Which of 9 crystals of space group Pnma that contain oxygen has a band gap of 3.98 eV, within 0.10 eV? The band gap is calculated for one candidate at a time with PBE in GPAW 26.7.0. From earlier calculations, the candidates have the following formation energies.

\begin{tabular}{lr}
\hline
candidate & formation energy (eV/atom) \\
\hline
NaSbO3 & -1.53 \\
NbAsO5 & -1.91 \\
NaTaO3 & -2.63 \\
MgTiO3 & -2.86 \\
TiO2 & -3.02 \\
Ir2O3 & -0.17 \\
YAlO3 & -3.30 \\
InBiO3 & -1.33 \\
Cs3ClO & -1.39 \\
\hline
\end{tabular}

Earlier results for crystals of space group Pnma that contain oxygen show that those with a higher formation energy mostly have a smaller band gap, which guides the choice of candidates.

The first candidate, Cs3ClO, gives a band gap of 1.60 eV.

To raise the result, TiO2, with a lower formation energy of -3.02 eV/atom, is calculated next: 2.97 eV.

Since the value is too low, YAlO3 follows, with its lower formation energy of -3.30 eV/atom. The result is 5.70 eV.

No untried candidate has a formation energy between -3.30 eV/atom and -3.02 eV/atom, the interval in which the sought crystal is expected to lie according to the results so far and the rule guiding the search. The search therefore closed with TiO2 as the closest case, at 2.97 eV.